The question is which of 15 crystals with the Heusler structure has a maximum zone-centre phonon frequency without LO shift of 398.08 cm⁻¹, within 10.00 cm⁻¹. To answer it, the maximum zone-centre phonon frequency without LO shift is calculated with PBEsol in VASP, one candidate after the other. Already available for all candidates is the mean atomic mass, shown in the table.

| candidate | mean atomic mass (u) |
|---|---|
| VAlFe2 | 47.40 |
| YPd2Sn | 105.11 |
| Ti2AlMo | 54.67 |
| TaGaPt2 | 160.21 |
| Li2AgAu | 79.68 |
| ZrAlNi2 | 58.90 |
| LiAl2Ni | 29.90 |
| Fe2CoRh | 68.38 |
| LiPd2Bi | 107.19 |
| LiNi2Sn | 60.76 |
| MgIr2Si | 109.21 |
| LiAl2Pd | 41.83 |
| LiHg2Bi | 154.28 |
| AlNi2W | 82.05 |
| LiAl2Pt | 64.00 |

Among crystals with the Heusler structure, a higher mean atomic mass mostly goes with a lower maximum zone-centre phonon frequency without LO shift, according to earlier results. The search uses this to choose the next candidate. We start with LiAl2Pt, which gives 431.09 cm⁻¹. Since the value is too high, we turn to Li2AgAu, with a higher mean atomic mass of 79.68 u. The result is 402.93 cm⁻¹. This crystal meets the target within the tolerance, which ends the search after two runs.